### Longitudinal speed of sound of NaH (rock salt) as a function of pressure

The aim is to set the pressure so that NaH (rock salt) reaches a longitudinal speed of sound of 7.52 km/s, to within 0.08 km/s. Calculations with PBEsol in VASP 6.6.1 are used for this. We can only run the calculations at 0, 3, 6 and 12 GPa.

Run one, at 0 GPa, returns 5.95 km/s. Starting at an extreme setting gave a value that was too low. Only one direction is now open. The next run uses 6 GPa and returns 6.93 km/s. On a straight line through the last two results, the target lies at about 9.6 GPa. At 12 GPa, the nearest available setting, we get 7.58 km/s. The result falls within the tolerance. No further runs are needed.

The runs above are summarised in the table that follows, in the order in which they were made.

| pressure (GPa) | longitudinal speed of sound (km/s) |
|---|---|
| 0 | 5.95 |
| 6 | 6.93 |
| 12 | 7.58 |